Calculations with rigid-ion Morse in LAMMPS are used to identify the biaxial strain in the (001) plane that brings the strain normal to the plane of MgZnO2 (Cm) to -3.723 %, within 0.400 %. Results can be obtained at -3, -1.5, +1.5 and +3 %, and at no other settings.

The first run, at -3 %, gives 3.301 %. The result so far is too high. The relation that a crystal that is stretched in a plane usually gets thinner across it determines the side on which the search continues, and the calculation at +1.5 % yields -1.820 %. Drawing a straight line through the two most recent runs gives an estimate of about +3.2 %. Of the available settings, +3 % lies nearest, and the run there gives -3.768 %. The target of -3.723 % is met at +3 %, where the result is -3.768 %. In all, three runs were made.